I ask at which strain along the line at right angles to a shortest lattice vector under uniaxial stress the mean nearest-neighbour distance of TaVGeS6 (single layer) reaches 2.3362 Å, within 0.0010 Å, and answer it with PET-OMAD-S calculations in UPET 0.3.1. I can only run calculations at the following settings: 0, +1.5, +3 and +6 %.

A first calculation at 0 % yields 2.3778 Å.

The first run used a setting at one end of the available range, and its result was too high. Only the settings on one side of it are left, so I run +3 % next. It gives 2.3392 Å.

I keep going the same way, to +6 %, since the last step did not go far enough. It yields 2.3367 Å.

With this value inside the tolerance, the search is complete after three runs.